The question here is at which pressure the minimum direct gap of K2TeOF4 (Cmcm) reaches 4.83 eV, within 0.01 eV. We'll answer it with PBE+D3 calculations in CP2K. The atomic positions and cells were relaxed with r2SCAN first. We can only run it at 0, 1.5, 3 and 4.5 GPa, so those are the settings to pick from.

The first run, at 3 GPa, gives 4.68 eV. The value is below the target, but one run doesn't tell us which way to move. At 4.5 GPa we get 4.61 eV. A straight line through the last two runs hits the target at about -0.2 GPa. The nearest setting we can use is 0 GPa, which gives 4.83 eV. That's within the tolerance of the target, so we can stop here.